**Crystals that contain gallium: picking a crystal by its minimum direct gap**

Among 11 crystals that contain gallium, you look for a minimum direct gap of 0.57 eV, with a tolerance of 0.04 eV. The calculations run one by one in GPAW with LDA.

For each candidate we already know the mean nearest-neighbour distance from previous calculations, as the table shows.

```
candidate,structure,mean nearest-neighbour distance (Å)
NbGaO4,P2/c,1.9050
GaB2As2P,P3m1,2.0603
GaCu2BSe4,I-4,2.1813
Sc5GaN6,P-6m2,2.0877
Ga2InN3,P3m1,1.9736
Ga4SbP3,P6_3mc,2.3891
GaBP2,P-6m2,2.0857
GaAgSe2,I-42d,2.4505
Al3GaP4,P-43m,2.3528
GaCuTe2,I-42d,2.5343
AgGaS2,I-42d,2.3315
```

Past results for crystals that contain gallium guide the search. In these crystals a larger mean nearest-neighbour distance mostly means a smaller minimum direct gap. The search begins with NbGaO4. The calculation yields a minimum direct gap of 3.34 eV. Too high, so you choose GaCuTe2, whose mean nearest-neighbour distance is larger at 2.5343 Å. The calculation gives 0.43 eV. A straight line through the last two results puts the target at a mean nearest-neighbour distance of about 2.5040 Å. Of the candidates left, GaAgSe2 comes nearest with 2.4505 Å, and it gives 0.16 eV. GaAgSe2 goes against the rule of thumb and takes the value further from the target. Clearly the mean nearest-neighbour distance alone does not decide, and you carry on. Since the value falls short of the target, Al3GaP4 comes next, with a smaller mean nearest-neighbour distance of 2.3528 Å. It gives 1.48 eV. A straight line through the two latest results reaches the target at a mean nearest-neighbour distance of about 2.4202 Å. The best match left is Ga4SbP3 (2.3891 Å), and it yields 0.55 eV. Ga4SbP3 yields 0.55 eV and meets the target. This takes five runs in total.